Biaxial strain in the (0001) plane needed to reach a target Fermi velocity in ZnCu (R-3m)

The task is to find the biaxial strain in the (0001) plane at which ZnCu (R-3m) has a Fermi velocity of 11.462 ×10⁵ m/s, to within 0.005 ×10⁵ m/s. The calculations use PBE in FLEUR. Before these calculations, the structures had been relaxed with another method, PBEsol. For this question, results exist at 0, +0.75, +1.5 and +2.25 % only.

Run one is made at 0 %. It gives 11.513 ×10⁵ m/s. The search began at one boundary of the settings, where the value proved too high. Moving to the only side left, it tries +0.75 % and finds 11.492 ×10⁵ m/s. The last two results, joined by a straight line, reach the target at about +1.82 %. Taking the nearest available setting, +1.5 %, gives 11.459 ×10⁵ m/s. Since this lies within the tolerance, the search is finished.